Screening crystals of space group P4mm that contain copper for density of states near the Fermi level

This section identifies which of 9 crystals of space group P4mm that contain copper has a density of states near the Fermi level of 1.23 states/eV per atom, within 0.02 states/eV per atom. The density of states near the Fermi level is calculated for one candidate at a time with PBE in VASP. Earlier calculations give the volume per atom of each candidate, as listed in the following table.

```
candidate   volume per atom (Å³)
Co2Cu4PtRu                 12.46
TiCoCuPd                   13.36
NbCuRhRu                   14.52
CuAgIrRu                   14.56
TiCuRuW                    14.62
NbAlNiCu                   13.67
Co2CuPd                    12.39
AlCuIrRu                   13.44
Co3Ni4Cu                   11.01
```

In earlier work on crystals of space group P4mm that contain copper, crystals with a larger volume per atom were mostly found to have a lower density of states near the Fermi level. The search uses this tendency to select candidates.

For the first candidate, Co2Cu4PtRu, the calculation gives 0.76 states/eV per atom. This is too low, so a crystal with a smaller volume per atom is taken next: Co3Ni4Cu, whose volume per atom is 11.01 Å³. It gives 1.22 states/eV per atom. The result matches the target of 1.23 states/eV per atom within the tolerance, so this is the crystal that was looked for.